**Choosing the strain along [0001] under uniaxial stress for a wanted density of FeNi2Pd (R3m)**

Question: at which strain along [0001] under uniaxial stress does the density of FeNi2Pd (R3m) reach 9.896 g/cm³, within 0.007 g/cm³? Calculations with PBEsol in VASP answer it. Settings are limited to -3, -2, -1 and 0 %.

At −1 %, the first run gives 9.848 g/cm³. The current result is too low. This points to −3 %, because stretching a crystal usually lowers its density, and the run at −3 % gives 9.932 g/cm³.

From the last two runs, a straight line points to about −2.1 %. Running at the nearest setting, −2 %, gives 9.892 g/cm³. That is close enough to the target of 9.896 g/cm³, and the search stops after three runs.